Screening crystals that contain antimony for a target maximum zone-centre phonon frequency without LO shift

Which of 11 crystals that contain antimony has a maximum zone-centre phonon frequency without LO shift of 550.91 cm⁻¹ within 20.00 cm⁻¹ is determined by SevenNet-0 calculations in SevenNet, one candidate at a time.

The volume per atom of each candidate is known from earlier calculations:

```
candidate          volume per atom (Å³)
Al2GaBSb4 (P3m1)                 26.760
Hf2Ta3CrSb2 (Pm)                 18.982
Al2Ga4SbN5 (P3m1)                13.836
Al6SbAsP4 (Cm)                   22.391
BiSbO4 (P-4m2)                   13.349
GeSnSb4Te8 (Cm)                  35.561
GaPt2Sb (Pmn2_1)                 18.405
LaFe2SbO6 (R32)                  12.175
Na6BiSb (P-6m2)                  30.924
Cu5Au3Sb8 (P-3m1)                21.267
AlIn2Sb2As (Imm2)                31.750
```

For crystals that contain antimony, earlier results show that a larger volume per atom mostly goes with a lower maximum zone-centre phonon frequency without LO shift, and the choice of candidates follows this. The search begins with LaFe2SbO6, at 582.56 cm⁻¹. The value is above the target. A candidate with a larger volume per atom, BiSbO4 at 13.349 Å³, gives 552.70 cm⁻¹. This lies within tolerance, so this crystal is the one sought.